# Selection among crystals that contain copper by density

The aim is to identify, among 9 crystals that contain copper, a crystal whose density is 7.9 g/cm³ within 0.2 g/cm³. Candidates are calculated sequentially with PET-OMat-S, using UPET 0.3.1. The mean atomic mass of each candidate is already known and is listed below.

```
candidate   structure  mean atomic mass (u)
LiMn2CuO4         P-1                 30.54
TiNbAl2Cu4       Pmm2                 56.12
CuSn2          I4/mmm                100.32
CuS         rock salt                 47.80
Cu3Ru            Cmmm                 72.93
CoCu2Pt          P4mm                 95.28
CrCuSn2O6          R3                 44.90
Al2CuAgTe4        I-4                 91.97
LaSmCu2Rh2       Imm2                103.70
```

Within crystals that contain copper, earlier results associate a higher mean atomic mass mostly with a higher density, which guides the choice.

The search begins with CuS, which gives 5.5 g/cm³. As the result lies below the target, Cu3Ru is chosen next for its higher mean atomic mass of 72.93 u. It yields 9.7 g/cm³. From the last two results, a linear estimate locates the target at a mean atomic mass of about 62.16 u. TiNbAl2Cu4, at 56.12 u, is the closest candidate left and gives 6.6 g/cm³. The search ends without a match. Given the results so far and the rule that guided the search, the wanted crystal should have a mean atomic mass between 56.12 u and 72.93 u, yet none of the untried candidates falls in that interval. The closest result was that of TiNbAl2Cu4, at 6.6 g/cm³.